Search among crystals that contain oxygen for a specified volume per atom

We sought, among 12 crystals that contain oxygen, a crystal with a volume per atom of 17.72 Å³, within 0.30 Å³. The volume per atom was calculated for one candidate at a time with PBEsol in VASP. The candidates and their known mean atomic mass are as follows.

| candidate | mean atomic mass (u) |
|---|---|
| HfNbSn2O6 (Fm-3m) | 60 |
| MgPbO3 (cubic perovskite) | 56 |
| MgZn3O4 (Imm2) | 36 |
| ScGaIn6O12 (R3) | 50 |
| MnSiO3 (R-3) | 26 |
| KHSO4 (P2_1/c) | 19 |
| Ga3FeO6 (R3) | 36 |
| LaLuYAlO6 (R3) | 53 |
| ZrHfGe2O8 (P-4m2) | 45 |
| K4Br2O (I4/mmm) | 47 |
| Ba2ZrHfAg4O8 (P-1) | 69 |
| Cu8SeSO2 (F-43m) | 54 |

The choice of the next candidate draws on earlier results for crystals that contain oxygen, in which a higher mean atomic mass was mostly accompanied by a larger volume per atom. The first candidate is ScGaIn6O12, for which the volume per atom comes out at 12.24 Å³. The result is under the target, so we moved to HfNbSn2O6, a crystal with a higher mean atomic mass (60 u). Its value is 13.38 Å³. This is too low, so a crystal with a higher mean atomic mass was chosen next: Ba2ZrHfAg4O8, with a mean atomic mass of 69 u. It gives 17.71 Å³. Its value matches the target of 17.72 Å³ within the tolerance, so this is the crystal being looked for.